For LaDyZnCd (F-43m), the biaxial strain in the (001) plane yielding a mean nearest-neighbour distance of 3.1843 Å to within 0.0008 Å is sought. LDA calculations with VASP are used for this purpose. Runs could be performed at -0.75, 0, +0.75 and +1.5 % only.

At +1.5 %, a value of 3.1899 Å is obtained. 0 % was tried next, because the value so far was too high and stretching a crystal usually moves its atoms apart. It gave 3.1782 Å. A linear estimate from the last two runs places the target near +0.78 %, so the closest available setting, +0.75 %, is used next and yields 3.1838 Å. The target of 3.1843 Å is thus met within the tolerance, and no further runs were required.

All runs described above are listed in the table below in the order in which they were performed.

```
strain (%)  mean nearest-neighbour distance (Å)
1.5                                      3.1899
0                                        3.1782
0.75                                     3.1838
```